Finding the right biaxial strain in the (0001) plane for a chosen volume per atom in Ga2In2AsP3 (R3m)

We want the biaxial strain in the (0001) plane at which Ga2In2AsP3 (R3m) has a volume per atom of 22.82 Å³, to within 0.10 Å³, and we find it with PBEsol calculations in VASP. Runs are possible at -3, -1.5, 0, +1.5 and +3 %, and at no other settings.

The first run, at 0 %, gives 23.36 Å³.

With the current value too high, we can use a simple physical fact. Stretching a crystal usually gives it more volume. Following this, the search moves to -3 % and obtains 22.33 Å³.

A linear estimate from the last two runs points to about -1.6 %. The nearest setting we can use is -1.5 %, and it gives 22.84 Å³.

This meets the target of 22.82 Å³ within the tolerance, so no further runs are needed. In all, the search took three runs.